Matching a wanted density of states near the Fermi level within crystals of space group Pmm2

This section looks for a density of states near the Fermi level of 0.71 states/eV per atom, within 0.02 states/eV per atom, among 8 crystals of space group Pmm2. We compute the density of states near the Fermi level of each candidate separately, with rVV10 in VASP.

For each candidate, the mean nearest-neighbour distance is known from earlier work. The table collects these results.

<table>
<tr><th>candidate</th><th>mean nearest-neighbour distance (Å)</th></tr>
<tr><td>HfTa2NbN4</td><td>2.253</td></tr>
<tr><td>Zr2TaNbN4</td><td>2.251</td></tr>
<tr><td>Ti2TaNbN4</td><td>2.182</td></tr>
<tr><td>Hf2TaNbN4</td><td>2.249</td></tr>
<tr><td>Ta2NbVN4</td><td>2.199</td></tr>
<tr><td>CuIrWMo</td><td>2.733</td></tr>
<tr><td>GaB3Sb2N2</td><td>1.712</td></tr>
<tr><td>TiGaS2Br2</td><td>2.528</td></tr>
</table>

Earlier work on crystals of space group Pmm2 shows a trend. A larger mean nearest-neighbour distance mostly comes with a higher density of states near the Fermi level. The next candidate is chosen with this in mind.

First comes HfTa2NbN4. Its result is 0.45 states/eV per atom. Too low. The next candidate should have a larger mean nearest-neighbour distance. TiGaS2Br2, at 2.528 Å, gives 0.50 states/eV per atom. This is too low. So a crystal with a larger mean nearest-neighbour distance is next: CuIrWMo, with a mean nearest-neighbour distance of 2.733 Å. It gives 0.71 states/eV per atom. This meets the target of 0.71 states/eV per atom, so the search ends here.